The question is at which biaxial strain in the (0001) plane the strain normal to the plane of Co4Si3Ge (R3) reaches 1.54 %, within 0.10 %. Calculations with SevenNet-0 in SevenNet answer it. Calculations are available only at -1.5, -0.75, +0.75 and +1.5 %.

The first run, at -0.75 %, gives 0.73 %. It is known that a crystal that is stretched in a plane usually gets thinner across it. As the current value is too low, the next run uses -1.5 % and gives 1.52 %. With this value inside the tolerance, no further runs are needed.